### Screening crystals of space group Pm for a target formation energy

We search 11 crystals of space group Pm for one with a formation energy of -2.438 eV/atom (to within 0.100 eV/atom), calculating candidates one by one with SevenNet-l3i5 in SevenNet 0.13.0.

Earlier calculations give the mean nearest-neighbour distance of each candidate, listed below.

| candidate | mean nearest-neighbour distance (Å) |
|---|---|
| Ga3InAs3P | 2.46 |
| Ni2Pd2SiGe3 | 2.38 |
| Zr2CoCu | 2.68 |
| Co3NiCu4 | 2.48 |
| Ni4SiGe3 | 2.35 |
| Zr2HfGeO8 | 1.92 |
| Ru4Si3Ge | 2.45 |
| ZrHfGeSnO8 | 2.02 |
| NiPt4W2Si5 | 2.44 |
| Mn3FeAs4 | 2.36 |
| MnCoBi2Sb2 | 2.62 |

Earlier results for crystals of space group Pm show that those with a larger mean nearest-neighbour distance mostly have a higher formation energy, which guides our choice among them.

Our first calculation, for Ni4SiGe3, yields -0.364 eV/atom. The value is above the target. The next candidate should have a smaller mean nearest-neighbour distance. Zr2HfGeO8 has 1.92 Å, and it gives -2.834 eV/atom. By a linear estimate the target lies at a mean nearest-neighbour distance of about 1.99 Å. ZrHfGeSnO8 (2.02 Å) is the nearest candidate left and gives -2.486 eV/atom. This is the crystal we were after, which completes the search.